Finding a crystal with a target band gap among crystals of two elements

Here we search among 11 crystals of two elements for a crystal with a band gap of 0.86 eV, give or take 0.10 eV. Each candidate is calculated separately with r2SCAN+D3(BJ) in VASP. Before these calculations, the crystal structures had already been relaxed with a different method, PBE. To guide the search, we use the mean atomic mass, which is already known for every candidate and is listed in the following table.

| candidate | structure | mean atomic mass (u) |
|---|---|---|
| Ag2Te | P2_1/c | 114.45 |
| AgAu4 | Immm | 179.15 |
| InCu | R-3m | 89.18 |
| CdS | NiAs type | 72.23 |
| Na9Sn4 | Cmcm | 52.44 |
| MgH2 | rutile | 8.77 |
| InAs | Immm | 94.87 |
| Li3Bi | P6_3/mmc | 57.45 |
| SnSe2 | P6_222 | 92.22 |
| SiC | wurtzite | 20.05 |
| SnC | zinc blende | 65.36 |

Earlier results for crystals of two elements show that those with a higher mean atomic mass mostly have a smaller band gap, and we can use this to guide our choice.

1. We begin with AgAu4, whose band gap comes out as 0.00 eV.
2. That falls short of the target, so we move to a lower mean atomic mass and calculate Ag2Te (114.45 u). The result is 0.00 eV.
3. This is too low, so we next try a crystal with a lower mean atomic mass: InCu, whose mean atomic mass is 89.18 u. It gives 0.00 eV.
4. The result is too low. Following our rule, we turn to Li3Bi, which has a lower mean atomic mass of 57.45 u, and obtain 0.77 eV.

With this result we have found the crystal we were after, and no further calculations are needed. In total, the search for 0.86 eV took four runs.